### Finding the biaxial strain in the (001) plane that gives ZnO (zinc blende) the density we want

The question here is simple: which biaxial strain in the (001) plane gives ZnO (zinc blende) a density of 5.796 g/cm³, to within 0.005 g/cm³? We answer it step by step with PET-OMAD-S+D3(BJ) calculations in UPET 0.3.1. Runs are possible at -2, -1, 0, +1 and +2 %, and at no other settings in between or beyond these.

At 0 %, the first run comes out at 5.833 g/cm³. With the value currently too high, we can use the fact that stretching a crystal usually lowers its density. This points us to +1 %, which gives 5.810 g/cm³. A straight line through the last two runs reaches the target at about +1.6 %. The nearest setting available is +2 %, which gives 5.796 g/cm³. This is within the tolerance, so the search ends here.